Calculations with PBEsol in VASP are used to find the biaxial strain in the (010) plane at which the density of MnGaFeAs (P2_1) equals 8.370 g/cm³ within 0.020 g/cm³. Only the settings 0, +0.75, +1.5 and +2.25 % are available for calculation, and no values in between can be run.

The search begins at 0 %, with a result of 8.416 g/cm³. It is known that stretching a crystal usually lowers its density. Because the current value is too high, the next run used +1.5 % and obtained 8.265 g/cm³. A linear estimate puts the target at roughly +0.46 %, so the next run is at +0.75 %, the closest setting. It gives 8.341 g/cm³. No available setting meets the tolerance. The target of 8.370 g/cm³ falls between the results of the adjacent settings 0 % and +0.75 %, with +0.75 % the closer at 8.341 g/cm³. By linear interpolation the target would be reached at about +0.46 %.